The search covers 10 crystals of space group R3m that contain copper, with a target elastic constant C13 of 97.93 GPa and a tolerance of 3.00 GPa. The elastic constant C13 of one candidate at a time is calculated with PET-OMat-S in UPET 0.3.1. Previously calculated values of volume per atom are as follows.

| candidate | volume per atom (Å³) |
|---|---|
| NbCu3Se3S | 22.5 |
| Al2CoCu2 | 13.0 |
| CuSbSe2 | 26.6 |
| Co2Ni3Cu2 | 11.0 |
| MgCdCu2O4 | 13.0 |
| Hf2CoCuGe2 | 17.0 |
| CuSbS2 | 22.6 |
| Li4CuAgAs2 | 14.6 |
| CoNi2Cu2 | 11.1 |
| CuSbTe2 | 32.3 |

The choice of candidates follows a trend seen in earlier results for crystals of space group R3m that contain copper, where a larger volume per atom mostly goes with a lower elastic constant C13.

For Hf2CoCuGe2, the first candidate, the elastic constant C13 comes out as 82.46 GPa. The result is too low. The next candidate, Al2CoCu2, has a smaller volume per atom (13.0 Å³) and gives 77.30 GPa. Against the rule of thumb, Al2CoCu2 moved the result away from the target. The volume per atom is therefore not the only factor, and the search goes on. Since the value falls short of the target, a crystal with a smaller volume per atom is chosen next. This is Co2Ni3Cu2, at 11.0 Å³, which gives 99.36 GPa. The result agrees with the target of 97.93 GPa within the tolerance. The search ends with this crystal.